LaNi2Sn2 (I4/mmm), density. Want 8.03 g/cm³, within 0.03 g/cm³. Will scan pressure. r2SCAN calculations in VASP. Settings are limited to 0, 2, 4 and 8 GPa. Other values cannot be run.

Run 1, at 0 GPa, gives 7.87 g/cm³. 4 GPa is next, because pressure raises the density and the value so far is too low. It gives 8.18 g/cm³. From a straight line through the last two results: about 2.1 GPa. Nearest setting, 2 GPa, gives 8.03 g/cm³. This meets the target of 8.03 g/cm³. Done after three runs.